### Matching a wanted band gap within a set of crystals of space group P3m1 that contain selenium

We search among 13 crystals of space group P3m1 that contain selenium for one with a band gap of 3.90 eV. A difference of 0.10 eV is allowed. Each candidate is calculated in turn with TASK in GPAW. Before these calculations, all structures had been relaxed with PBEsol. For each candidate we already know the mean atomic mass:

```
candidate    mean atomic mass (u)
MgZnSe2                      61.9
ZnBeSe2                      58.1
Cd2Hg2SeS3                  100.1
CdHg2PbSe4                  129.6
Mg2Cd2TeSe3                  79.7
Zn2SeS                       60.4
ZnCdHgSe3                   102.5
Hg2SeS                      128.1
MgCdSeS                      61.9
SnPbSeS                     109.2
Cd6SeS5                      76.1
Cd2SeS                       84.0
HgPbSe2                     141.4
```

Earlier results hold a useful hint for crystals of space group P3m1 that contain selenium. Those with a higher mean atomic mass tend to have a smaller band gap. So the mean atomic mass guides the search. The search begins with Cd2Hg2SeS3, which gives 0.90 eV. The result is too low. A crystal with a lower mean atomic mass should help. We choose ZnBeSe2, at 58.1 u, and get 3.86 eV. With this crystal the search is complete.